We want to know at what thickness of a film with (110) faces the electron affinity of AgGaS2 (I-42d) comes to 4.29 eV, give or take 0.02 eV. To find out, we run PBE in VASP 6.6.1. The available settings are 4.1, 6.1, 8.2 and 10.2 Å. Nothing in between can be computed.

At 10.2 Å, our first calculation gives 4.36 eV. The first run used the setting at one end of the range, and its result was already too high. That leaves only the settings on one side, so the next run uses 6.1 Å, which gives 4.04 eV. Since the target falls between the runs at 6.1 Å and 10.2 Å, the next run is at 8.2 Å, between the two. The result is 4.30 eV. The run at 8.2 Å gives 4.30 eV, which is within tolerance. The search took three runs.